The question is at which thickness of a film with (001) faces the mean nearest-neighbour distance of GdN (rock salt) reaches 2.266 Å, within 0.008 Å. Calculations with PBE in VASP 6.6.1 are used to answer it. Runs can be carried out at 5, 10, 15 and 19.9 Å, and at no other setting.

A first run at 15 Å gives 2.406 Å. The target lies below this value. A second run at 19.9 Å is needed to see which way the value moves. It returns 2.428 Å. The last step went the wrong way. The next run is therefore at 5 Å, on the other side. It gives 2.266 Å. The target of 2.266 Å is thus met within the tolerance. The search ends after three runs.